We determine the biaxial strain in the (0001) plane at which the mean nearest-neighbour distance of W3Mo5N8 (P3m1) reaches 2.167 Å to within 0.001 Å, using PBE calculations performed with VASP. In the present work, only the settings 0, +1, +2 and +3 % were accessible to calculation.

The search starts at 0 % and returns 2.162 Å. The value obtained so far is too low. Since stretching a crystal usually moves its atoms apart, the next run used +2 %, which gave 2.172 Å. A linear estimate from the last two runs gives about +1.0 %. The nearest setting that can be used is +1 %, yielding 2.167 Å. The value thus meets the target of 2.167 Å within the stated tolerance, and the search ends here after three runs.